Goal: a maximum atomic spin moment of 1.45 μB (within 0.01 μB) for Nb3VO8 (P2/m), to be reached by adjusting the biaxial strain in the (001) plane. All runs used PBE in Quantum ESPRESSO. The runs were limited to -4.5, -3, -1.5 and 0 %. No other settings were possible.

The first run, at -3 %, gave 1.39 μB.

Since the value was too low and one run gave no direction, the next run was placed at -1.5 %. Result: 1.45 μB. The search ended here, since the result was inside the tolerance. Total: two runs.